Locating a wanted band gap among crystals that contain silicon

The task is to find which of 11 crystals that contain silicon has a band gap of 3.37 eV, to within 0.10 eV. Calculations with TPSS in VASP give the band gap of one candidate at a time. Before these calculations, the crystal structures had been relaxed with PBE. The following table gives the known mean atomic mass of all candidates.

```
candidate	structure	mean atomic mass (u)
Cs2Na2SiO4	P-1	44.88
Cd4SiSnO8	P2/m	51.74
TiSiC2	Cm	24.99
Si2Ge2PbC	P3m1	70.11
TiIr3Si3Ge	Pm	97.68
Ta3Si5Ge	Cm	83.99
Co3NiSi8	Pmmm	38.35
ZrSiC2	R3m	35.83
TiSiO4	Pmma	23.32
Si3GeC2	P3m1	30.15
HfSi4C5	R3m	35.09
```

The choice follows a trend from earlier results for crystals that contain silicon: those with a higher mean atomic mass mostly have a smaller band gap.

The search starts with TiIr3Si3Ge, whose band gap comes out at 0.00 eV. The result falls short of the target. We turn to a crystal with a lower mean atomic mass, Si3GeC2 with 30.15 u, and obtain 0.00 eV. Too low, so we pick a crystal with a lower mean atomic mass. The choice is TiSiO4, at 23.32 u, which gives 3.41 eV. With this result, the search has found the crystal it looks for.